Target for this series: a band gap of 4.079 eV for MgO (rock salt), within 0.030 eV, by adjusting the biaxial strain in the (111) plane. Calculations are done with PBE in SIESTA 5.4.2. The accessible settings are limited to -1.6, -0.8, 0, +0.8 and +1.6 %, and the answer is therefore confined to these values.

The initial run at 0 % returned 4.244 eV. The value exceeds the target, and one run alone does not indicate the direction. A second run at -1.6 % gave 4.440 eV. The last two results, joined by a straight line, indicate roughly +1.35 %. At +1.6 %, the closest setting, the result was 3.898 eV. According to a linear estimate based on the last two runs, the target lies at about +0.53 %. The nearest possible setting is +0.8 %, and it gave 4.069 eV. The target is thus met within the tolerance, and the search concludes.